I want to find which of 10 crystals of three elements has a formation energy of -0.3012 eV/atom, within 0.0400 eV/atom. I calculate the formation energy for one candidate at a time with PBE in Quantum ESPRESSO 7.5. Listing the mean nearest-neighbour distance of each candidate, taken from calculations done before:

```
candidate             mean nearest-neighbour distance (Å)
TiMoSi2 (Pmn2_1)                                     2.52
TaNbN2 (P4/mmm)                                      2.21
Ga3BiP2 (I-4m2)                                      2.48
Ga6InSb7 (R3m)                                       2.70
BaAu4As2 (R-3m)                                      2.76
Mn2CdSb (P-6m2)                                      2.76
Sr3Mo2O7 (I4/mmm)                                    2.14
CdSnP2 (R3m)                                         2.53
ZrCoP (half-Heusler)                                 2.47
Li7Au2N3 (R-3m)                                      2.05
```

For crystals of three elements, earlier results suggest that when the mean nearest-neighbour distance is larger, the formation energy is mostly higher as well. That guides my next pick.

First run: TaNbN2, with a formation energy of -0.9327 eV/atom.

To bring the value up I chose ZrCoP, whose mean nearest-neighbour distance of 2.47 Å is larger. Its result is -0.9681 eV/atom.

With ZrCoP the result got further from the target, so the mean nearest-neighbour distance alone does not decide it. To bring the value up I chose BaAu4As2, whose mean nearest-neighbour distance of 2.76 Å is larger. Its result is -0.3199 eV/atom.

That matches -0.3012 eV/atom within tolerance, so I have my crystal.